Screening crystals that contain bromine for a given formation energy

The aim is to find, among 14 crystals that contain bromine, one with a formation energy of −0.682 eV/atom, to within 0.030 eV/atom. Candidates are calculated one after another with PBEsol, using GPAW 26.7.0.

From previous calculations, the volumes per atom of the candidates are:

<table>
<tr><th>candidate</th><th>volume per atom (Å³)</th></tr>
<tr><td>Ba4GeBr4 (P-43m)</td><td>45.834</td></tr>
<tr><td>CsRbSnI2Br4 (I-4m2)</td><td>37.226</td></tr>
<tr><td>HfTiBr6 (Fm-3m)</td><td>34.722</td></tr>
<tr><td>Cs2GePbBr6 (P4/mmm)</td><td>36.796</td></tr>
<tr><td>RbAu3IBrCl2 (P4/mmm)</td><td>26.901</td></tr>
<tr><td>Cs2GeI5Br (I4mm)</td><td>39.541</td></tr>
<tr><td>Tl2BrCl (Fd-3m)</td><td>33.206</td></tr>
<tr><td>Ca4GeBr4 (P-43m)</td><td>34.572</td></tr>
<tr><td>Cs4LiFeBr8 (P4/mmm)</td><td>42.590</td></tr>
<tr><td>BaNa2BrN (P4/mmm)</td><td>24.535</td></tr>
<tr><td>Li2IBr (R3m)</td><td>28.415</td></tr>
<tr><td>Ca2Si2As2PBr3 (Cm)</td><td>26.183</td></tr>
<tr><td>Cs2GeSnBr2Cl4 (I4/mmm)</td><td>32.225</td></tr>
<tr><td>K2PdBr3Cl (Amm2)</td><td>31.531</td></tr>
</table>

The choice is guided by a trend seen earlier for crystals that contain bromine. Those with a larger volume per atom mostly show a lower formation energy. We start with Cs2GeSnBr2Cl4. Its formation energy comes out as −1.412 eV/atom. Below the target. Next is BaNa2BrN, with a volume per atom of 24.535 Å³, which is smaller. The calculation gives −0.698 eV/atom. So this crystal meets the target −0.682 eV/atom, and no further candidates need to be checked.